Target: a mean nearest-neighbour distance of 2.4366 Å ± 0.0010 Å for AlGa2As2P (P3m1). Setting varied: biaxial strain in the (11-20) plane. Method: MACE-MPA-0 in MACE. Runs are available only at -1.5, -0.75, 0, +0.75 and +1.5 %.

A first calculation at 0 % yields 2.4273 Å. The last result is too low. Given that stretching a crystal usually moves its atoms apart, the search continues with +0.75 %. The result there is 2.4338 Å. The change was in the right direction but too small. Going further, to +1.5 %, gives 2.4406 Å. Neither +0.75 % nor +1.5 % gives a result within the tolerance, although the target of 2.4366 Å falls between them. These are neighbouring settings, so no other choice remains. The closest result is 2.4338 Å, for +0.75 %, and a straight line between the two points reaches the target at about +1.06 %.